# Setting the minimum optical phonon frequency of Si2N2O (Cmc2_1) through the biaxial strain in the (100) plane

This section determines, by calculation with PBEsol in Quantum ESPRESSO, the biaxial strain in the (100) plane that gives Si2N2O (Cmc2_1) a minimum optical phonon frequency of 158.5 cm⁻¹ to within 2.0 cm⁻¹. At settings other than 0, +1, +2 and +3 %, no runs could be done.

The calculation at 0 % serves as a starting point and gives 176.5 cm⁻¹. Since the search began at an end of the range and the result there is too high, only one side of the range is left to examine. The calculation at +2 % gives 151.8 cm⁻¹. A straight line through the last two runs reaches the target at about +1.5 %. The nearest available setting is +1 %, which gives 163.7 cm⁻¹. The search ends without a setting that satisfies the tolerance. The results for +1 % and +2 %, which are neighbours in the available range, enclose the target of 158.5 cm⁻¹. The closer one belongs to +1 % and equals 163.7 cm⁻¹. The linear estimate for the target is +1.4 %.